Mean nearest-neighbour distance of BN (P6_3/mmc) as a function of biaxial strain in the (0001) plane

We seek the biaxial strain in the (0001) plane that brings the mean nearest-neighbour distance of BN (P6_3/mmc) to 1.4032 Å, within 0.0030 Å, using GFN1-xTB calculations in tblite 0.8.0. Given: calculations can be carried out at -4.5, -3, -1.5 and 0 % and at no intermediate or further setting.

First run, at 0 %: 1.4462 Å. It is known that stretching a crystal usually moves its atoms apart. With the value too high, the search moves to -3 %, which gives 1.4028 Å. The result lies within the tolerance around the target 1.4032 Å. The search stops after two runs. Interpolating between the runs gives about -2.97 % for exactly 1.4032 Å.